**Finding the pressure at which ZrB2 (P6/mmm) reaches a given volume per atom**

Aim: find the pressure at which ZrB2 (P6/mmm) has a volume per atom of 9.781 Å³ (tolerance 0.020 Å³). Method: PET-MAD-S 1.6, run in UPET 0.3.1. The available settings are 0, 2.5, 5 and 10 GPa. No runs are possible between or beyond them.

The first calculation, at 0 GPa, comes out at 10.263 Å³. As the value is too high and pressure lowers the volume per atom, the search moves to 2.5 GPa. This gives 10.128 Å³. From a linear estimate the target lies at about 8.9 GPa. The run at 10 GPa, as near as is available, gives 9.780 Å³. That meets the target of 9.781 Å³ within tolerance. No further runs needed.